At which share of Se replaced by Te does the lattice parameter a of InAgSe2 (R-3m) reach 7.355 Å, within 0.030 Å? This question is answered by calculations with HSE06 in the unnamed plane-wave code. Each run must use one of the following settings: 0, 16.7, 83.3 and 100 %.

The run at 83.3 % serves as a starting point and gives 7.285 Å. The result falls short of the target. With only one run, the direction is not yet known, so 100 % is tried next, giving 7.364 Å. With this value the target of 7.355 Å is met within the tolerance, and the search is finished.